Runs with MACE-MPA-0 in MACE 0.3.16 determine at which biaxial strain in the (001) plane the mean nearest-neighbour distance of IrSn4 (Ccce) equals 2.763 Å, within 0.001 Å. We can run calculations only at -1.5, -0.75, 0, +0.75 and +1.5 %.

A first run at 0 % returns 2.774 Å. The value so far is too high. Since stretching a crystal usually moves its atoms apart, the search moves to −1.5 %, which gives 2.763 Å. This lies within the tolerance of the target, so the search ends here.